Goal: find the pressure at which the Fermi velocity of NbN (rock salt) equals 8.63 ×10⁵ m/s to within 0.02 ×10⁵ m/s. Method: PBE calculations in VASP 6.6.1. For this question, the set of allowed settings is fixed: 0, 4, 8 and 12 GPa.

We start at 0 GPa. The result is 8.38 ×10⁵ m/s.

The result of the first run, made at the edge of the range of settings, was below the target. This leaves settings on one side only. Of these, 4 GPa is run next, with the result 8.51 ×10⁵ m/s.

The linear estimate from the last two runs is about 7.7 GPa. At 8 GPa, the nearest available setting, the result is 8.63 ×10⁵ m/s.

The result meets the target of 8.63 ×10⁵ m/s within the tolerance. The search stops here.